Target: a density of 4.977 g/cm³ (tolerance 0.200 g/cm³) among 12 crystals that contain aluminium. I run optB86b-vdW in VASP 6.6.1 on one candidate after another. The candidates with their known mean atomic mass:

| candidate | mean atomic mass (u) |
|---|---|
| Al2CuRh3 (P4/mmm) | 71 |
| AlW (Cmme) | 105 |
| AlGa2N3 (I-4m2) | 35 |
| SrAl2Si2 (P-3m1) | 40 |
| Sc2AlN3 (P-3m1) | 26 |
| Al5Ag (C2/m) | 40 |
| Al4Sb3As (Amm2) | 69 |
| AlBP2 (P-3m1) | 25 |
| TaAl2Cu (I4/mmm) | 75 |
| NbAlFe2 (Heusler) | 58 |
| Zn2AlAgSe4 (I-42m) | 73 |
| Al3Ga3WO12 (R3) | 35 |

My choice follows earlier results for crystals that contain aluminium, in which a higher mean atomic mass mostly came with a higher density.

1. The first crystal I calculate is Al4Sb3As, with a density of 4.049 g/cm³.
2. That is below the target. I move to a higher mean atomic mass and take Zn2AlAgSe4 (73 u), which gives 5.054 g/cm³.

That is the one. I stop here.